Using PBEsol in VASP 6.6.1, we look for the biaxial strain in the (0001) plane that brings the density of SnPbSeS (R3m) to 7.041 g/cm³, within 0.010 g/cm³. Any answer must be taken from the settings that can actually be run, which are -1.6, -0.8, 0, +0.8 and +1.6 %.

The first run, at 0 %, gives 6.983 g/cm³.

The current value is too low. It is known that stretching a crystal usually lowers its density, so −1.6 % is the sensible next step. The run at −1.6 % gives 7.089 g/cm³.

A straight line through the last two runs reaches the target at about −0.88 %. The nearest available setting is −0.8 %, which gives 7.035 g/cm³.

The result lies within the tolerance, which ends the search after three runs.